Take Si3Ge3Sn2 (Cm). We change its strain along [100] under uniaxial stress until the uniaxial stress is -2.7 GPa, within 0.3 GPa. The calculations are PBEsol, done in the unnamed plane-wave code. There are runs at -2.4, -1.2, +1.2 and +2.4 %. Those are the only settings we can use.

The first run is at +1.2 %. It gives 1.5 GPa. Right now we are too high. From physics, more stretching needs more tensile stress. So the next run should use -1.2 %. That run gives -1.4 GPa. A linear estimate from the last two points puts the target near -2.3 %. We run at -2.4 %, the closest available setting. That gives -2.9 GPa. This is close enough. The run at -2.4 % gives -2.9 GPa. The search needed three runs.